The aim is to find the pressure at which ZrTiSn2O6 (P4mm) has a mean nearest-neighbour distance of 1.991 Å, to within 0.001 Å. Calculations use PET-MAD-S 1.6 in UPET 0.3.1. Only the settings 0, 2, 4 and 8 GPa can be computed, and the search is restricted to them.

We start at 0 GPa and obtain 1.994 Å. The value so far is too high. Since pressure usually brings the atoms closer together, the next run moves to 4 GPa. It gives 1.988 Å. Drawing a straight line through the last two points gives about 2.0 GPa. The nearest setting we can use, 2 GPa, yields 1.991 Å. With this, the target is met and the search is complete.